This section determines, by PBE+D3(BJ) calculations in GPAW 26.7.0, the biaxial strain in the (0001) plane for which the density of WMoS4 (P-6m2) is 6.576 g/cm³, within 0.020 g/cm³. Calculations can be carried out only at the following settings: -1, 0, +1 and +2 %.

The search begins at 0 %, where the result is 6.516 g/cm³. At this stage the result was too low. It is known that stretching a crystal usually lowers its density. Accordingly, the search moved to −1 %, where the calculated value was 6.626 g/cm³. Between the adjacent settings −1 % and 0 % the calculated value passes the target of 6.576 g/cm³, but neither result is within the tolerance. Interpolating linearly gives an estimated setting of about −0.5 %. The closest result obtained is that for −1 %, 6.626 g/cm³.